**Density of Rb4TiPtBr12 (P-3m1) as a function of biaxial strain in the (0001) plane**

For Rb4TiPtBr12 (P-3m1), we look for the biaxial strain in the (0001) plane at which the density equals 4.48 g/cm³ within a tolerance of 0.01 g/cm³. The answer is found by running PBEsol calculations in VASP at several settings. Calculations in this data set can be run only at -1.6, -0.8, 0, +0.8 and +1.6 %, and no intermediate settings are available.

A first calculation at -1.6 % returns 4.56 g/cm³.

The value so far was too high, and since stretching a crystal usually lowers its density, the search moved to -0.8 %, which gave 4.50 g/cm³.

The last step went in the right direction but not far enough, so the next run is made further on, at +0.8 %, and gives 4.38 g/cm³.

With the target enclosed by the runs at -0.8 % and +0.8 %, the search continues at 0 %, a setting between them, where the result is 4.44 g/cm³.

No setting met the tolerance. -0.8 % and 0 % are neighbouring settings whose results lie on either side of the target of 4.48 g/cm³, but neither comes close enough. The closer of the two is -0.8 %, with 4.50 g/cm³, and a straight line between the two results reaches the target at about -0.53 %.